At which biaxial strain in the (0001) plane does the mean nearest-neighbour distance of NbAlN2 (P-3m1) reach 2.056 Å, within 0.003 Å? Runs with LDA in Quantum ESPRESSO answer this. The choice is limited to -2.4, -1.2, 0, +1.2 and +2.4 %, since calculations are possible at these settings and at no others.

At -2.4 %, the first calculation gives 2.043 Å. It is known that stretching a crystal usually moves its atoms apart. Because the current value is too low, the next run used -1.2 % and obtained 2.056 Å. This is within the tolerance. The search is complete after two runs.